The ionisation energy of single layers that contain selenium and the choice of a suitable crystal

Using HSE03 in VASP, the ionisation energy is calculated for one candidate after another, in order to find which of 8 single layers that contain selenium reaches 6.36 eV within 0.02 eV. All calculations use crystal structures that had previously been relaxed with r2SCAN. Earlier calculations provide the band gap for every candidate, as shown below.

| candidate | band gap (eV) |
|---|---|
| ZrSeS | 1.38 |
| Hf2Se3S | 1.24 |
| SnSeS | 1.54 |
| Sn3Se2S4 | 1.88 |
| ZrSn2Se6 | 0.85 |
| PtSnSe2S2 | 1.91 |
| ZrSn2Se5S | 0.92 |
| GeSeS | 0.59 |

The choice is guided by earlier results for single layers that contain selenium: where the band gap is larger, the ionisation energy is mostly higher as well.

1. The first candidate is GeSeS, whose ionisation energy comes out as 6.18 eV.
2. To raise the result, the search moves to a larger band gap: ZrSn2Se5S, with 0.92 eV, gives 6.43 eV.
3. A straight line through the last two results puts the target at a band gap of about 0.83 eV. Of the crystals left, ZrSn2Se6 comes nearest, with 0.85 eV. It gives 6.37 eV.

This lies within the tolerance, and the crystal is accordingly the one sought.